A target band gap among crystals that contain tellurium

The task is to find which of 10 crystals that contain tellurium has a band gap of 1.046 eV, within 0.080 eV. The band gap is calculated with HSE06 in the unnamed plane-wave code, one candidate at a time. All crystal structures were first relaxed with a different method, namely r2SCAN, and then used in these calculations. For every candidate the mean atomic mass is already known, and the table below lists it.

| candidate | mean atomic mass (u) |
|---|---|
| AuPd2Te6 (P-31m) | 131 |
| CdPbTe2 (Pmc2_1) | 144 |
| WTeO6 (R-3) | 51 |
| ZnSnPb2Te4 (P2/m) | 139 |
| TlAgTe (Cmcm) | 147 |
| Zn2TeS (R3m) | 73 |
| Al2CuAgTe4 (I-4) | 92 |
| Cd5TeSe3S (Imm2) | 96 |
| Li2YSbTeSe3 (Pm) | 74 |
| HgZnTe2 (P-4m2) | 130 |

In earlier results for crystals that contain tellurium, the crystals whose mean atomic mass is higher mostly have a band gap that is smaller. This trend guides the choice.

Starting with Li2YSbTeSe3, we find a band gap of 1.489 eV. To bring the value down, we move to a higher mean atomic mass and take Cd5TeSe3S, at 96 u. The calculation gives 1.344 eV. A straight line through the last two points meets the target at a mean atomic mass of about 141 u. The nearest candidate left, ZnSnPb2Te4 with 139 u, gives 0.000 eV. Since the value is too low, the next candidate is HgZnTe2, with a lower mean atomic mass of 130 u. Its result is 0.930 eV. After four runs, the search stops here with nothing found. Read together with the rule that guided the choice of candidates, the results place the mean atomic mass of the wanted crystal between 96 u and 130 u. No candidate that remains untried has a mean atomic mass in that interval, and the nearest value obtained was 0.930 eV, for HgZnTe2.